To find which of 13 films with (010) faces came to a band gap of 0.7 eV, within 0.1 eV, candidates were calculated singly in the unnamed plane-wave code with r2SCAN+D3(BJ). The following table lists the mean nearest-neighbour distance of every candidate, as obtained in earlier calculations.

```
candidate	crystal structure	film	mean nearest-neighbour distance (Å)
MgZnO2(010)	C2/m	7.5 Å	2.03
Al2GaAsP2(010)	Imm2	7.8 Å	2.35
AlGaInAs3(010)	Imm2	6.2 Å	2.48
Ga2SiGeO7(010)	Cm	4.1 Å	1.76
Ag2GeTeS2(010)	Imm2	5.9 Å	2.35
SiGeSnN4(010)	P2_1/m	7.8 Å	1.77
Sc4AlGaN6(010)	C2/m	9.2 Å	2.05
GaIn2AsP2(010)	Cc	6.2 Å	2.41
Zn2SiO4(010)	Pbam	14.0 Å	1.83
LaSbO4(010)	Pbcn	12.9 Å	2.02
SiGeO4(010)	Cmmm	15.3 Å	1.79
TiSi2(010)	Fddd	10.2 Å	2.49
ScTaO4(010)	P2/c	11.3 Å	1.93
```

Among films with (010) faces, a larger mean nearest-neighbour distance had mostly gone with a smaller band gap in earlier results. The choice was guided by this.

1. Sc4AlGaN6(010) was calculated first. Its band gap was 1.3 eV.
2. Since the value exceeded the target, the next candidate was Al2GaAsP2(010), with a larger mean nearest-neighbour distance of 2.35 Å. Its result was 1.5 eV.
3. Against expectation, Al2GaAsP2(010) moved the result away from the target, showing that the mean nearest-neighbour distance did not settle the matter. To bring the value down, TiSi2(010) was calculated next, its mean nearest-neighbour distance being 2.49 Å and thus larger. The result was 0.0 eV.
4. Taking a linear estimate through the two latest results, the target corresponded to a mean nearest-neighbour distance of about 2.42 Å. GaIn2AsP2(010) came nearest with 2.41 Å and gave 0.8 eV.

The search ended with GaIn2AsP2(010), whose result of 0.8 eV met the target of 0.7 eV. In total, four runs were made.